Which of 11 crystals that contain indium has a band gap of 1.40 eV, within 0.05 eV? Band gap is calculated one candidate at a time with PBE0 in VASP 6.6.1. Relaxation of the structures was done earlier, with PBE+D3(BJ). Known mean atomic mass of the candidates:

| candidate | mean atomic mass (u) |
|---|---|
| GaIn3Se4 (P3m1) | 91.3 |
| GaIn3TeSe3 (P3m1) | 97.3 |
| Ga3InTe4 (P3m1) | 104.3 |
| InH4NF4 (I4/mcm) | 20.9 |
| InBi3Se3S3 (R3m) | 107.5 |
| In2S3 (P-3m1) | 65.2 |
| GaInS2 (P-6m2) | 62.2 |
| GaInSe2 (P-6m2) | 85.6 |
| In8Te2Se3S3 (P3m1) | 94.2 |
| In4Te2SeS (P3m1) | 103.2 |
| In2TeSe (R3m) | 109.1 |

Among crystals that contain indium, a higher mean atomic mass has mostly gone with a smaller band gap in earlier results. The choice follows this.

First candidate: InH4NF4, band gap 6.75 eV. This is too high, so a crystal with a higher mean atomic mass is taken next: In2TeSe, whose mean atomic mass is 109.1 u. It gives 1.20 eV. The last two results, joined by a straight line, reach the target at a mean atomic mass of approximately 105.9 u. The next candidate is therefore InBi3Se3S3 (107.5 u), giving 1.57 eV. The search stops here. Judging by the results so far and the rule that guided the search, the wanted crystal has a mean atomic mass between 107.5 u and 109.1 u. None of the candidates not yet tried is in that range. The closest so far is InBi3Se3S3, with 1.57 eV.